**Selecting crystals that contain sulfur by their effective hole mass**

The aim was to find which of 13 crystals that contain sulfur has an effective hole mass of 2.1 mₑ, within 0.1 mₑ. Candidates were calculated one after another using SCAN in VASP. Before these calculations, the structures were relaxed with PBE, which is a different method.

Earlier calculations provide the band gap for every candidate. These values are given in the following table.

| candidate | structure | band gap (eV) |
|---|---|---|
| HfSnS4 | Pc | 0.57 |
| Hf4SN4O | Cm | 3.37 |
| Bi2S3 | Pnma | 1.53 |
| ZnCd4Te3S2 | R3m | 0.39 |
| ZnCdSeS | Cm | 1.40 |
| Li2ZnSnS4 | Pmn2_1 | 2.20 |
| CdPbTeS | R3m | 0.48 |
| AgBS2 | R3m | 0.81 |
| AlAgSeS | Cc | 1.91 |
| Mg4ZnTe3S2 | R3m | 1.74 |
| Zr4SN4O | Cm | 2.38 |
| Ge4SN4O | Cm | 2.68 |
| HfTiS4 | Pc | 0.60 |

Among crystals that contain sulfur, a larger band gap mostly goes with a larger effective hole mass, according to earlier results. We use this to guide the search.

For the first candidate, Bi2S3, the effective hole mass came out as 1.3 mₑ. The value was too low. The next candidate, Zr4SN4O, has a larger band gap of 2.38 eV, and it gave 0.8 mₑ. For Zr4SN4O, the result went in the wrong direction. The band gap alone therefore does not settle the outcome. With the result below the target, we turned to Hf4SN4O, whose band gap of 3.37 eV is larger. It yielded 2.8 mₑ. A straight line through the last two results puts the target at a band gap of about 3.02 eV. Of the remaining candidates, Ge4SN4O comes nearest, at 2.68 eV, and it gave 2.1 mₑ. It is therefore the crystal that was looked for. The search required four runs.